**Band gap among crystals that contain phosphorus**

Given 14 crystals that contain phosphorus, we look for one whose band gap equals 5.48 eV within 0.08 eV, calculating candidates one by one with AM05 in VASP 6.6.1. All structures had been relaxed with r2SCAN before these calculations were made. Known values of the mean atomic mass for the candidates are as follows.

```
candidate	mean atomic mass (u)
Ga5SbAsP3 (R3m)	63.8
AlInAsP (R3m)	61.9
In5SbAs3P (R3m)	95.2
LiPTeO6 (Imma)	29.1
Zn2Si2As3P (C2)	55.3
Na4Mg4Sb3P (Cm)	48.8
GaIn5P6 (P3m1)	69.1
B6PN5 (Cm)	13.8
In5SbAsP3 (R3m)	86.4
Al2Ga4P3N3 (C222)	39.0
AlGaIn2AsP3 (Cm)	61.8
Al5SbAs3P (R3m)	51.2
Al2In2AsP3 (Cm)	56.4
CsPH2O4 (P2_1/m)	28.7
```

Earlier results for crystals that contain phosphorus show that those with a higher mean atomic mass mostly have a smaller band gap. This guides the choice of the next candidate. The first candidate is Al2Ga4P3N3. Its band gap comes out as 1.00 eV. The result falls short of the target. We therefore choose CsPH2O4, whose mean atomic mass is lower (28.7 u), and obtain 5.45 eV. The result meets the target of 5.48 eV, so this is the crystal that was looked for.